Calculations with PBEsol in Quantum ESPRESSO were run for Zr3HfO8 (P-4m2) to find the biaxial strain in the (001) plane giving a minimum direct gap of 4.18 eV, within 0.02 eV. Runs could be carried out only at -2, -1, 0, +1 and +2 %.

We started at 0 %, which gave 4.12 eV. The value was below the target. Since a single run gave no direction, we tried +1 % next, which gave 3.99 eV.

The last step went the wrong way, so the next run was made on the other side, at -1 %. It gave 4.19 eV. This was close enough to the target, and we stopped the search at that point. From interpolation between the runs, the setting for exactly 4.18 eV was estimated at about -0.86 %.